This section describes a search among 13 crystals that contain chlorine for an effective hole mass of 2.06 mₑ, with a tolerance of 0.06 mₑ. Calculations are performed with GLLB-SC in GPAW 26.7.0, one candidate at a time. Relaxed structures from PBE+D3(BJ) served as input for the calculations reported here.

Below, each candidate is listed with its minimum direct gap from earlier calculations.

\begin{tabular}{lr}
\hline
candidate & minimum direct gap (eV) \\
\hline
Sc2Te2ICl (P3m1) & 2.46 \\
BiSeCl (Pnma) & 3.02 \\
CdHgCl4 (C2/m) & 4.37 \\
YScCl6 (R3) & 6.92 \\
TaSbCl8 (Cmmm) & 2.17 \\
Zn2BrCl3 (P3m1) & 5.23 \\
Cd2BrCl3 (P3m1) & 4.96 \\
AuCl (P4\_2/ncm) & 3.08 \\
CaMgCl4 (P2/m) & 8.78 \\
Sb2Te2ICl (P3m1) & 1.14 \\
MgPbBr2Cl2 (Cm) & 5.62 \\
AlAuCl4 (C2/m) & 3.29 \\
BeBrCl (Pbam) & 9.33 \\
\hline
\end{tabular}

Earlier results for crystals that contain chlorine show that those with a larger minimum direct gap mostly have a larger effective hole mass. This is used to guide the choice of candidates.

The first candidate is Sc2Te2ICl, for which an effective hole mass of 0.65 mₑ is obtained. A larger minimum direct gap is sought in the next candidate because the last result lies below the target. This leads to CaMgCl4, with 8.78 eV, which gives 1.48 mₑ. The last result falls short of the target. A candidate with a larger minimum direct gap is therefore calculated: BeBrCl (9.33 eV), which yields 2.05 mₑ. This crystal is therefore accepted as the one looked for, and the search is concluded.